Which biaxial strain in the (001) plane gives ZnCd3Se2S2 (Pm) the volume per atom we want?

The task is to find the biaxial strain in the (001) plane at which ZnCd3Se2S2 (Pm) has a volume per atom of 25.833 Å³, within 0.080 Å³. I use Stillinger-Weber in LAMMPS for the calculations. I can only run the calculations at -2.4, -1.2, 0, +1.2 and +2.4 %, so the answer must be picked from these settings.

My first run, at 0 %, gives 24.962 Å³.

The value so far is too low. Since stretching a crystal usually gives it more volume, I know which side to search on, and I try +1.2 % next. It gives 25.377 Å³.

A straight line through the last two runs reaches the target at about +2.5 %. The nearest setting available is +2.4 %, and it gives 25.798 Å³.

This is within the tolerance of the target, so I stop here after three runs.